Finding the thickness of a film with (010) faces that gives CuAgS (Cmcm) a wanted surface energy

Question: what thickness of a film with (010) faces gives CuAgS (Cmcm) a surface energy of 0.166 J/m², within 0.005 J/m²? Runs at several settings with PBE in Quantum ESPRESSO answer it. Possible runs are restricted to the settings 3.4, 6.8, 10.3 and 13.7 Å.

A first calculation at 6.8 Å gives 0.250 J/m². The value is above the target. With a single point the direction is not yet known, so we try 10.3 Å next and get 0.272 J/m². Since the last step went the wrong way, we try 3.4 Å instead and obtain 0.168 J/m². That is within tolerance: 3.4 Å gives 0.168 J/m², after three runs in all.